## Search among films with (0001) faces for a target surface energy

The search concerns 15 films with (0001) faces, of which one with a surface energy of 2.2 J/m² (within 0.1 J/m²) is wanted. Each surface energy is calculated separately with PBE in VASP. Earlier calculations give the following values of the mean nearest-neighbour distance for the candidates.

```
candidate,crystal structure,film,mean nearest-neighbour distance (Å)
Tc(0001),hcp,8.8 Å,2.5873
Pt2Si3(0001),P6_3/mmc,6.0 Å,2.4225
Cs(0001),hcp,13.2 Å,5.4548
Ag(0001),hcp,7.3 Å,2.9184
HfC(0001),P6_3/mmc,9.3 Å,2.2210
Ni(0001),hcp,12.3 Å,2.4737
W3Mo(0001),R-3m,3.7 Å,2.4768
Gd2O3(0001),P-3m1,6.0 Å,2.3298
Al2O3(0001),R-3c,8.7 Å,1.8066
MgAl2(0001),CdI2 type,14.3 Å,2.9393
Al(0001),P6_3/mmc,11.7 Å,2.8537
CaMg2Sb2(0001),P-3m1,15.2 Å,2.9110
Tl(0001),hcp,8.3 Å,3.4808
Mg3Au(0001),P6_3/mmc,12.9 Å,2.7700
SiO2(0001),P3_121,9.2 Å,1.5991
```

Earlier results for films with (0001) faces show that a larger mean nearest-neighbour distance mostly goes with a lower surface energy. This is used to guide the choice.

As the first candidate, Tl(0001) is calculated, and its surface energy comes out as 0.3 J/m². This is too low, so a crystal with a smaller mean nearest-neighbour distance is taken next: SiO2(0001), with 1.5991 Å. It gives 2.2 J/m². With this result, the search is concluded. This crystal meets the target.